Target effective electron mass search across crystals of three elements

We search 11 crystals of three elements for one with an effective electron mass of 0.19 mₑ, give or take 0.02 mₑ, running PBE in VASP 6.6.1 for one candidate at a time.

For each candidate, the band gap is already known from earlier calculations. The table collects these values.

```
candidate	structure	band gap (eV)
Tl3BrF2	P-6m2	1.989
Mg2PBr	R3m	0.439
MgSiAs2	I-42d	1.256
Zr3HfS8	P-42m	0.948
Cs2PbF6	Fm-3m	3.737
ZnGeO2	P3m1	0.540
Y3ScO6	P-3m1	3.350
RbHO	Cmcm	2.878
NaBiS2	I4_1/amd	0.900
Rb2WO4	spinel	4.391
KCaF3	cubic perovskite	6.131
```

For crystals of three elements, earlier results link a larger band gap to a larger effective electron mass in most cases. That guides which candidate comes next.

First candidate: KCaF3. Its effective electron mass comes out at 0.57 mₑ.

We need a lower value and turn to Y3ScO6, with a smaller band gap of 3.350 eV. It returns 0.50 mₑ.

That is too high, so we move to a crystal with a smaller band gap: MgSiAs2, at 1.256 eV. It gives 0.36 mₑ.

Too high. We pick Mg2PBr with a smaller band gap of 0.439 eV and obtain 0.19 mₑ.

This crystal is the one the search looks for, so it stops here.